### A search among point defects in crystals that contain sulfur for a given change in volume per atom

Using SevenNet-0+D3(BJ) in SevenNet 0.13.0, we calculate the change in volume per atom of 15 point defects in crystals that contain sulfur one by one until one reaches -0.55 % within 0.10 %.

From earlier calculations, the distance to the site's neighbours of each candidate is known:

```
candidate   crystal structure                                                              defect  mean distance to neighbours (Å)
Ga4Se3S                  P3m1  Zn-doped, +2% biaxial strain in the (0001) plane, cell of 32 atoms                            2.462
Ga3InSe2S2               P3m1                                                            16.7% Ge                            2.428
WMoTe2S2                 P3m1                                           P-doped, cell of 36 atoms                            2.469
ZrSnSe2S2                P3m1                                                            12.5% As                            2.641
HfSn3S8                  P2/m                                                            12.5% As                            2.671
HfTiSn2S8                P3m1                                          In-doped, cell of 36 atoms                            2.608
W2Se3S                  P-6m2                                           I-doped, cell of 36 atoms                            2.757
Ga3Se2S                  P3m1                                          Bi-doped, cell of 36 atoms                            2.684
In4TeSe2S                P3m1                                          Al-doped, cell of 32 atoms                            2.523
Zn5CdTe5S                P3m1                                          Al-doped, cell of 48 atoms                            2.627
In4Te2SeS                P3m1                                          As-doped, cell of 32 atoms                            2.635
ZrSnS4                   P3m1                                          Ga-doped, cell of 24 atoms                            2.495
GaInS2                  P-3m1                 12.5% Zn, +0.75% biaxial strain in the (0001) plane                            2.427
ZrHfSe2S2                P3m1  As-doped, +1% biaxial strain in the (0001) plane, cell of 24 atoms                            2.684
NaH3SO5                    Cc                                                               10% N                            1.037
```

Among point defects in crystals that contain sulfur, a larger distance to the site's neighbours mostly goes with a larger change in volume per atom, according to earlier results. The search uses this to pick the next candidate.

The first candidate is I-doped W2Se3S, and its change in volume per atom comes out as 1.44 %. Since the value lies above the target, we choose a smaller distance to the site's neighbours and calculate GaInS2 with 12.5% Zn (2.427 Å), which gives -0.60 %. The search therefore ends with this crystal after two runs.